# Crystals that contain aluminium: picking a crystal by its density

Which of 12 crystals that contain aluminium has a density of 5.50 g/cm³, within 0.20 g/cm³? You calculate the density for one candidate at a time with r2SCAN in the unnamed code.

You start from the known mean atomic masses of the candidates, listed below.

| candidate | mean atomic mass (u) |
|---|---|
| Al4CoNi (P4/mmm) | 38 |
| NaMgAlSe3 (C2/c) | 52 |
| AlGaIn4N6 (Cm) | 53 |
| AlIn4Sb3P2 (R3m) | 91 |
| Hf2Al (I4/mcm) | 128 |
| SrHfAl2O6 (R32) | 42 |
| Sc7AlN8 (Fmm2) | 28 |
| AlBO3 (R-3c) | 17 |
| Nb3AlC2 (P6_3/mmc) | 55 |
| ScAlO3 (R-3c) | 24 |
| Al3Ru2 (P-3m1) | 57 |
| Al3NiPtRu (P4mm) | 73 |

Earlier results for crystals that contain aluminium show that a higher mean atomic mass mostly goes with a higher density. We use this to choose the next candidate.

First you compute NaMgAlSe3 and get 3.52 g/cm³. To raise the value, you take AlIn4Sb3P2, with a higher mean atomic mass (91 u), and obtain 5.03 g/cm³. The result lies below the target. You move to a higher mean atomic mass and pick Hf2Al (128 u), which yields 10.50 g/cm³. After three runs, the search stops. The results and the search rule put the mean atomic mass of the wanted crystal between 91 u and 128 u. No untried candidate falls in this window, so the search returns no crystal. Of all results, AlIn4Sb3P2 comes closest, with 5.03 g/cm³.